### Following the volume per atom of Si13Ge (R3m) as the biaxial strain in the (0001) plane changes, up to the target value

We want the biaxial strain in the (0001) plane at which Si13Ge (R3m) has a volume per atom of 19.6 Å³, give or take 0.1 Å³. To find it we run PET-OMAD-S calculations with UPET. What we have to work with is a fixed set of settings, namely -2, -1, 0, +1 and +2 %.

The first run is at 0 %, and it comes out at 20.2 Å³. The value so far is too high, and since stretching a crystal usually gives it more volume, the next setting to try is -2 %, which gives 19.6 Å³. That result is within the tolerance, and the search ends.